## Selecting the pressure for a given bulk modulus in AlN (wurtzite)

This section seeks the pressure for which AlN (wurtzite) attains a bulk modulus of 207.47 GPa, allowing a deviation of 1.00 GPa. The bulk modulus is calculated with PBEsol using Quantum ESPRESSO 7.5. Runs were possible at 0, 1.5, 3, 4.5 and 6 GPa only, and the discussion below is confined to these settings.

The search begins at 3 GPa, where the result is 213.57 GPa. This value is above the target, and a single run does not reveal in which direction the setting should change. A second calculation is therefore made at 6 GPa, giving 224.91 GPa.

The straight line defined by the last two results crosses the target at roughly 1.4 GPa. The run at 1.5 GPa, the nearest setting, gives 207.75 GPa. The result agrees with the target of 207.47 GPa to within the tolerance, so no further runs are required.